For Nb4AsP3 (C2), we want a lattice parameter b of 11.567 Å (within 0.008 Å) and ask which share of Nb replaced by Hf gives it. Calculations with PET-MAD-S 1.6 in UPET 0.3.1 were used to find out. The calculations could be done at 0, 6.25, 12.5 and 25 % only.

The first run, at 0 %, gives 11.488 Å.

The value from the first run, at the extreme setting, was too low. With only one direction left to go, we moved on to 12.5 %. This run gave 11.566 Å. This is close enough to 11.567 Å, and we are done after two runs.